Which of 13 crystals that contain sodium has a formation energy of -1.3238 eV/atom, within 0.1000 eV/atom? We calculate the formation energy for one candidate at a time with PBE+D3(BJ) in the unnamed plane-wave code. For each candidate, the mean nearest-neighbour distance is available from previous calculations and is listed below.

| candidate | structure | mean nearest-neighbour distance (Å) |
|---|---|---|
| NaAlTe2 | Amm2 | 2.7614 |
| NaYI2F2 | R3m | 2.5665 |
| NaHf2HO5 | Cm | 1.8134 |
| NaInI4 | P3m1 | 3.0908 |
| NaGaS2 | P-6m2 | 2.4660 |
| NaBiO2 | P4mm | 2.2482 |
| Na2Ga2TeSe3 | R3m | 2.7116 |
| NaGaTeSe | P-6m2 | 2.6478 |
| NaTi2HO5 | Cm | 1.7138 |
| NaIn2CuI8 | P3m1 | 3.0114 |
| NaLiNb2Br12 | Pc | 2.5511 |
| NaInCl4 | P3m1 | 2.6620 |
| NaZr2HO5 | Cm | 1.8182 |

Among crystals that contain sodium, a larger mean nearest-neighbour distance has mostly gone together with a higher formation energy in earlier results. This helps us decide which candidate to try. We start with NaAlTe2, which gives -0.4395 eV/atom. The result is above the target, so we pick a crystal with a smaller mean nearest-neighbour distance. NaGaS2, at 2.4660 Å, gives -0.2912 eV/atom. NaGaS2 takes us further from the target, which the rule of thumb does not predict. The mean nearest-neighbour distance alone does not decide the outcome, so the search goes on. To bring the result down, we choose NaZr2HO5, whose mean nearest-neighbour distance is smaller at 1.8182 Å. The calculation gives -2.6569 eV/atom. Drawing a straight line through the last two points, we expect the target at a mean nearest-neighbour distance of roughly 2.1832 Å. NaBiO2, with 2.2482 Å, is nearest among those left. Its result is -1.2788 eV/atom. So this is the crystal in question, and no further candidates need to be checked.